**Screening of crystals of space group Pmm2 for formation energy**

The aim is to find, among 12 crystals of space group Pmm2, one with a formation energy of -2.54 eV/atom to within 0.10 eV/atom. Candidates are calculated one after another using PBEsol in Quantum ESPRESSO 7.5. Listed below is the mean atomic mass of each candidate, known before the search.

```
candidate   mean atomic mass (u)
Cu2AgIr                    106.8
HfAg5Sn2                   119.4
Ca3ZnO4                     31.2
YAl2GaN4                    33.6
LiZr2BiSe6                  87.2
ZrHfPb2O6                   78.0
GaTlSeO                     92.3
ZnCd3S4                     66.4
Ta2O5                       63.1
TaNbC2                      74.5
Ta2Nb2CN2                   84.0
TaVCN                       64.5
```

Among crystals of space group Pmm2, a higher mean atomic mass has mostly gone with a higher formation energy in earlier results. The choice of candidate follows this.

1. For the first candidate, LiZr2BiSe6, the formation energy comes out as -0.83 eV/atom.
2. The value is above the target. Moving to a lower mean atomic mass, the search turns to YAl2GaN4 (33.6 u), which gives -1.02 eV/atom.
3. Since the result exceeds the target, the next candidate is Ca3ZnO4, with a lower mean atomic mass of 31.2 u. Its result is -2.53 eV/atom.

The result matches the target of -2.54 eV/atom within the tolerance, so this is the crystal that was looked for.